We want to find the strain along [001] under uniaxial stress at which Fe3CoPt4 (C2/m) attains a density of 14.915 g/cm³, to within 0.005 g/cm³. This is done with a series of calculations using PBE in SIESTA 5.4.2. A run is possible at each of -0.5, 0, +0.5 and +1 %, and these are the only settings we can use.

The first run, at 0 %, gives 14.986 g/cm³. The result up to this point is too high. It is known that stretching a crystal usually lowers its density, so the setting has to be shifted accordingly, and with +1 % the calculation gives 14.916 g/cm³. The result is close enough to the target value of 14.915 g/cm³ to fall within the tolerance, and the search is complete after two runs.